### Screening crystals with the rock-salt structure for lattice parameter a

To find which of 12 crystals with the rock-salt structure has a lattice parameter a of 4.3384 Å within 0.0900 Å, candidates are calculated singly with SevenNet-0 in SevenNet. The mean atomic mass is already known for each candidate:

\begin{tabular}{lr}
\hline
candidate & mean atomic mass (u) \\
\hline
TiS & 40 \\
BaTe & 132 \\
BaO & 77 \\
TiC & 30 \\
BaSe & 108 \\
SnS & 75 \\
BaS & 85 \\
TbAs & 117 \\
TaC & 96 \\
ZrC & 52 \\
NaI & 75 \\
ZrAs & 83 \\
\hline
\end{tabular}

For crystals with the rock-salt structure, earlier results link the mean atomic mass to the lattice parameter a: where the mean atomic mass is higher, the lattice parameter a is mostly larger. The choice of candidates follows this. ZrC comes first and gives a lattice parameter a of 4.7228 Å. The target lies below this value, so TiS, at a lower mean atomic mass of 40 u, is calculated next: 4.9707 Å. Against expectation, TiS gives a value further from the target. The mean atomic mass is not the whole story, and further candidates follow. With the value too high, the next candidate is TiC, with a lower mean atomic mass (30 u). It yields 4.3352 Å. This is the crystal that was looked for, and the search ends.